**Tuning the density of MgSiN2 (I-42d) by pressure**

The aim was to find the pressure that brings the density of MgSiN2 (I-42d) to 3.130 g/cm³, within 0.006 g/cm³. I calculated it with PBE in Quantum ESPRESSO. Only the settings 0, 2.5, 5 and 7.5 GPa are open to calculation here.

I started at 0 GPa, which gives 3.085 g/cm³.

So far the value is too low. Since pressure raises the density, I moved to 2.5 GPa, which gives 3.129 g/cm³.

With this result the search is finished, after two runs in total.